For WSi2 (I4/mmm), the pressure is sought at which the lattice parameter c equals 7.7639 Å to within 0.0030 Å. The runs were made in the unnamed code with PBEsol. The runs are limited to 0, 2, 4 and 6 GPa, and no other settings can be calculated.

A first run was made at 0 GPa, giving 7.8164 Å. The result so far is too high. Given that pressure usually shortens the lattice parameters, the appropriate next setting is 2 GPa, and the value obtained with it is 7.7979 Å.

The linear estimate based on the last two runs is about 5.7 GPa. Since 6 GPa is the nearest available setting, it was chosen, giving 7.7622 Å. The result lies within the tolerance of the target, and no further runs are made. In total, three runs were required.